# Which of the crystals of space group C2/m has the formation energy I need

I looked for a crystal among 12 crystals of space group C2/m with a formation energy of -0.5285 eV/atom, give or take 0.1000 eV/atom. Each candidate was calculated in turn with PBEsol in VASP.

For each candidate, the mean nearest-neighbour distance from earlier calculations is as follows.

| candidate | mean nearest-neighbour distance (Å) |
|---|---|
| LiN3 | 1.4260 |
| Ge2OF5 | 1.8411 |
| Cu2AgSn2 | 2.6378 |
| LiAlCo2O4 | 1.9586 |
| Ti2TaNbO8 | 1.9894 |
| Ge3Sn2S5 | 2.6595 |
| La2LuAlO6 | 2.0342 |
| CoPd5 | 2.6819 |
| Al3Pt | 2.5755 |
| Mg6Te4SeS | 2.7567 |
| Al5Si | 2.7803 |
| Ta2Nb3VC6 | 2.1728 |

In earlier results for crystals of space group C2/m, the formation energy is mostly higher when the mean nearest-neighbour distance is larger. This trend guides the choice.

The search starts at CoPd5, whose formation energy is 0.0302 eV/atom.

That is too high, so next is a crystal with a smaller mean nearest-neighbour distance: Al3Pt, with 2.5755 Å. It gives -0.4929 eV/atom.

Al3Pt, at -0.4929 eV/atom, meets the target.